Calculations with PBE in VASP 6.6.1 were used to find which of 9 films with (001) faces that contain iodine has a minimum direct gap of 3.4 eV, within 0.1 eV. We calculated one candidate at a time. The following table reports, for each candidate, the mean nearest-neighbour distance obtained in earlier calculations.

```
candidate,crystal structure,film,mean nearest-neighbour distance (Å)
Rb2KI3(001),–,"11 Å, Rb at the surface",3.594
Cs2KI3(001),–,"11 Å, Cs at the surface",3.598
KI(001),rock salt,10.8 Å,3.560
TlI(001),rock salt,3.6 Å,3.568
KIO4(001),I4_1/a,13.0 Å,1.978
Hg2As3I(001),C2/c,4.2 Å,2.605
KNa2I3(001),–,"11 Å, Na at the surface",3.328
SrLaI4(001),C2/c,12.4 Å,3.279
Zn2As3I(001),C2/c,3.9 Å,2.574
```

The search is guided by a trend seen in earlier results for films with (001) faces that contain iodine. In these, a larger mean nearest-neighbour distance is mostly accompanied by a larger minimum direct gap. For the first candidate, Zn2As3I(001), the minimum direct gap came out as 1.4 eV. The value was too low. The next candidate, KI(001), has a larger mean nearest-neighbour distance of 3.560 Å, and it gave 3.9 eV. From the last two results, a linear estimate puts the target at a mean nearest-neighbour distance of roughly 3.363 Å. Among those left, KNa2I3(001) is nearest with 3.328 Å. It yielded 3.4 eV. It is therefore the crystal that was looked for. The search required three runs.